**Progress on adjusting biaxial strain in the (001) plane to bring the maximum atomic spin moment of MnSi (P2_13) to a target value**

Using PBEsol in GPAW, we search for the biaxial strain in the (001) plane that brings the maximum atomic spin moment of MnSi (P2_13) to 0.930 μB, accepting any result within 0.005 μB. The calculations can be done at -2.4, -1.6, -0.8 and 0 % and at no other settings.

The search begins at −1.6 %, with a result of 0.869 μB. The result falls short of the target, but one run alone cannot show which way to move. We therefore ran −2.4 %, which gives 0.824 μB. Taking a straight line through the last two runs, we expect the target near −0.52 %. The run at −0.8 %, the nearest setting available, gives 0.905 μB. Drawing a straight line through the last two results puts the target at roughly −0.31 %. The next run was therefore at 0 %, the nearest available setting, and gives 0.933 μB. That result falls inside the tolerance, and the search ends after four runs.